Using UPET and PET-OMAD-S, a series of runs was performed on AlGaIn2P4 (R3m) to locate the biaxial strain in the (0001) plane at which its strain normal to the plane equals −0.9 % within 0.1 %. Only the following settings can be computed: -1.6, -0.8, +0.8 and +1.6 %.

The value obtained at −1.6 %, the starting point, is 0.9 %.

The result up to this point is too high. Given that a crystal that is stretched in a plane usually gets thinner across it, the setting +0.8 % is taken next, and it gives −0.5 %.

Fitting a straight line to the two most recent points suggests about +1.49 %. The closest setting that can be used is +1.6 %, where the result is −0.9 %.

The result is within the tolerance, so no further runs are needed. The search required three runs in total.